Among 10 crystals that contain oxygen, we search for one with a band gap of 1.421 eV within 0.100 eV, calculating each candidate separately with PBE+D3(BJ) in GPAW 26.7.0. The calculations used crystal structures that had been relaxed beforehand with PBE.

The following table gives the known mean atomic mass of each candidate.

```
candidate,structure,mean atomic mass (u)
LuAlGa2O6,Cm,43.7
GaInO3,R-3,46.5
MgGeO3,I4/mcm,29.0
Si2GeO6,C2,25.0
Zn4SiGeSn2O12,R3,39.6
CdSiGeSnO7,P1,40.3
GaAgO2,P6_3/mmc,52.4
Al3GaO6,R3,24.7
LiInO2,I4_1/amd,38.4
GeO2,P3_121,34.9
```

Earlier results for crystals that contain oxygen show that those with a higher mean atomic mass mostly have a smaller band gap. This was used to guide the choice of the next candidate.

The first candidate is MgGeO3, and its band gap comes out as 2.179 eV. The result is above the target, so we choose a crystal with a higher mean atomic mass, namely GeO2 (34.9 u). It gives 3.252 eV. GeO2 moves the result away from the target instead of closer, so other factors besides the mean atomic mass matter. The search goes on. Since the value is too high, the next candidate is GaInO3, with a higher mean atomic mass of 46.5 u. Its result is 1.465 eV. The search stopped here, since this crystal gives the required value within the tolerance.